The aim of this part of the work was to locate the biaxial strain in the (001) plane for which the density of HBr (Cmc2_1) equals 3.17 g/cm³ within a tolerance of 0.01 g/cm³. The calculations were carried out with rev-vdW-DF2 in VASP. Since runs are possible only at -2.4, -1.2, 0, +1.2 and +2.4 %, the answer is restricted to these values.

We began at -1.2 %, where the calculation yields 3.11 g/cm³. It is known that stretching a crystal usually lowers its density. As the current result was too low, this pointed to -2.4 % as the next setting, and the run there gave 3.17 g/cm³. This is close enough to the target of 3.17 g/cm³ to fall within the tolerance, which ended the search.